BaSrCd4As4 (P-3m1): band gap against pressure

The pressure giving BaSrCd4As4 (P-3m1) a band gap of 0.652 eV (within 0.005 eV) is sought. Each run uses r2SCAN in VASP. Runs are available only at 0, 0.5, 1 and 2 GPa.

The first calculation, at 1 GPa, gives 0.710 eV. To see which way to go from a value that is too high, run at 0.5 GPa. It gives 0.682 eV. From a linear fit to the last two runs, target near −0.04 GPa. Closest setting 0 GPa gives 0.654 eV. This is within the tolerance around the target of 0.652 eV, so the search ends here after three runs.

Summary of all runs above, oldest first:

| pressure (GPa) | band gap (eV) |
|---|---|
| 1 | 0.710 |
| 0.5 | 0.682 |
| 0 | 0.654 |